I look for a band gap of 0.76 eV, within 0.08 eV, among 17 crystals that contain zinc. The calculations are done with LDA in SIESTA 5.4.2, one crystal at a time. Before these calculations, the structures had been relaxed with another method, namely r2SCAN.

For every candidate the mean atomic mass is known in advance, as the following table shows.

```
candidate    structure  mean atomic mass (u)
SrCa3Zn2N4        Amm2                 39.46
ZnCd5W2N8           P1                 69.20
Zn2Cd4Te5Se       Pmm2                108.11
Mg2Zn3O5          Imm2                 32.47
ZnHgSe2           P3m1                105.98
ZnCdGe2O6           R3                 41.90
ZnCd2Se3         I-4m2                 87.85
MgZn2Cd3O6        P31m                 49.02
ZnO2              Pa-3                 32.46
ZnGa4CdO8        F-43m                 41.76
ZnSn2Pb3Te6       P4mm                140.83
Zn7HgTe8            Pm                104.94
Zn5HgTe6          P3m1                107.76
ZnCu6Bi           Pmm2                 81.95
ZnCd3HgSe5          Cc                 99.81
Zn2HgTe3          P3m1                119.02
Zn2SeS              Cm                 60.45
```

Among crystals that contain zinc, a higher mean atomic mass has mostly gone with a smaller band gap in earlier results, so I let that steer the search.

For Zn2SeS, the first candidate, I find 1.67 eV. Too high, then. I move to Zn7HgTe8, whose mean atomic mass is higher at 104.94 u, and get 0.73 eV. That is within the tolerance, so this is the crystal I was looking for.